The biaxial strain in the plane normal to [001] giving MoP (CsCl type) a pressure of 8.1 GPa (within 0.6 GPa) is sought. Each run uses PBEsol in the unnamed plane-wave code. Runs are available only at -2.17, -0.8, -0.25 and +1.17 %.

Start at -0.8 %. Result: 3.0 GPa. -2.17 % was chosen next because stretching a crystal lowers the pressure in it and the value so far is too low. It gives 8.5 GPa. -2.17 % gives 8.5 GPa, which meets the target of 8.1 GPa. Two runs in total.